Exercise: matching a band gap within a set of crystals that contain zinc

We are given 13 crystals that contain zinc and need one with a band gap of 0.80 eV, to within 0.10 eV. Candidates are calculated one by one using HSE06 in VASP 6.6.1. Before these calculations, all structures were relaxed with a different method, r2SCAN.

The mean atomic mass of each candidate is already known and listed below.

| candidate | structure | mean atomic mass (u) |
|---|---|---|
| MgZn3SeS3 | R3m | 49.45 |
| Zn3P2 | Pn-3m | 51.62 |
| RbZnBi | P4/nmm | 119.94 |
| Zn2SnPbSb2As2 | Ama2 | 106.25 |
| ZnO | P4_2/mnm | 40.69 |
| ZnHg3S4 | P6_3mc | 99.42 |
| Zn3BeSeS3 | R3m | 47.54 |
| ZnHgSe2 | R3m | 105.98 |
| Zn2SiGeSb4 | I-4 | 89.81 |
| ZnHgTeSe | P3m1 | 118.14 |
| ZnInAsTe | R3m | 95.68 |
| Zn3CdSe4 | Pmm2 | 78.05 |
| Zn3CdO4 | P-4m2 | 46.57 |

For crystals that contain zinc, a higher mean atomic mass mostly goes with a smaller band gap, as earlier results show. We use this to choose.

The first candidate is ZnO, whose band gap comes out as 2.50 eV.

Too high, then. Next is Zn3CdSe4, whose mean atomic mass of 78.05 u is higher, and it yields 2.10 eV.

To bring the value down, Zn2SnPbSb2As2 is calculated (mean atomic mass 106.25 u, higher): 0.00 eV.

Drawing a straight line through the last two points suggests a mean atomic mass of roughly 95.51 u. We take ZnInAsTe, with 95.68 u, and obtain 0.96 eV.

A straight line through the last two results puts the target at a mean atomic mass of about 97.44 u. Of the remaining candidates, ZnHg3S4 (99.42 u) comes nearest and gives 1.06 eV.

Contrary to expectation, ZnHg3S4 takes us further from the target, a sign that mean atomic mass is not all that counts. We continue searching. To bring the result down, the search picks a crystal with a higher mean atomic mass: ZnHgSe2 (105.98 u). It gives 0.74 eV.

That result matches the target of 0.80 eV, and the search stops after six runs.